# Search over shear strain between [001] and [110] for a target minimum direct gap of Mg2ZnO3 (I4/mmm)

I wanted to find the shear strain between [001] and [110] at which Mg2ZnO3 (I4/mmm) had a minimum direct gap of 3.366 eV, to within 0.010 eV, and ran PW91 calculations in FLEUR to find it. I used structures that had been relaxed beforehand with PBEsol. The calculations could only be run at 0, +1.5, +3 and +4.5 %.

My first run was at +1.5 %. It gave 3.401 eV.
The value was above the target, but a single run gave no direction, so I tried 0 % as well. That gave 3.436 eV.
A linear estimate from the previous two points gave about +3.0 %. I ran the nearest available setting, +3 %, which gave 3.340 eV.
Neither +1.5 % nor +3 % gave a result within the tolerance, although these two neighbouring settings straddled 3.366 eV. Interpolating linearly between them gave about +2.4 %. Of the two, +3 % came closest with 3.340 eV.